## A search among crystals that contain phosphorus for a given band gap

The search covers 14 crystals that contain phosphorus, with a band gap of 0.481 eV, within 0.060 eV, as the aim. One candidate at a time is calculated with PBEsol+D3(BJ) in SIESTA 5.4.2. For all candidates, the mean atomic mass is known in advance:

```
candidate    structure  mean atomic mass (u)
ZnGeP2           I-42d                  50.0
Al3GaP4          P-43m                  34.3
SrCa2P2O8         R-3m                  27.5
Ga2InP3           Imm2                  57.9
GaIn4Sb2P3          Cm                  86.5
AlIn4SbAs5P         Cm                  84.5
Ga3P2N            P3m1                  47.5
Al2InP3           Imm2                  43.6
GaBSbP             R3m                  58.3
Ga7Sb4P3          Imm2                  76.3
In3AsPN           Imm2                  77.4
MgPbP2           I-42d                  73.4
Al2BP3            Imm2                  26.3
Ga2AsP             R3m                  61.3
```

In crystals that contain phosphorus, as earlier results show, the band gap mostly falls as the mean atomic mass rises, being smaller where the mean atomic mass is higher, and the choice follows this.

The first candidate is Ga2AsP, with a band gap of 1.143 eV.

Too high. Moving to a higher mean atomic mass, the next candidate is MgPbP2 (73.4 u), which gives 0.515 eV.

The crystal sought is thus found, its value meeting the target of 0.481 eV within the tolerance.